# Finding one of the crystals with the rock-salt structure with the wanted refractive index

Our aim was to identify, among 12 crystals with the rock-salt structure, a crystal with a refractive index of 1.483 to within 0.060. Each candidate's refractive index was calculated in turn with PBE in VASP. The table below lists the minimum direct gap of the candidates, taken from calculations carried out earlier.

| candidate | minimum direct gap (eV) |
|---|---|
| KI | 3.847 |
| MgSe | 2.404 |
| LiF | 8.884 |
| AgBr | 2.441 |
| GaN | 2.341 |
| BeS | 4.167 |
| KCl | 5.044 |
| NaBr | 4.065 |
| CaO | 4.019 |
| LiCl | 6.290 |
| LiBr | 4.932 |
| LiI | 4.265 |

Since earlier work on crystals with the rock-salt structure found that a larger minimum direct gap usually accompanies a lower refractive index, the candidates were chosen with this in mind.

The search opened with BeS, which gave 3.000.

That was higher than wanted, so the search continued with LiF, which has a larger minimum direct gap at 8.884 eV. Its result was 1.432.

With this result the sought crystal had been found, and no further candidates were examined.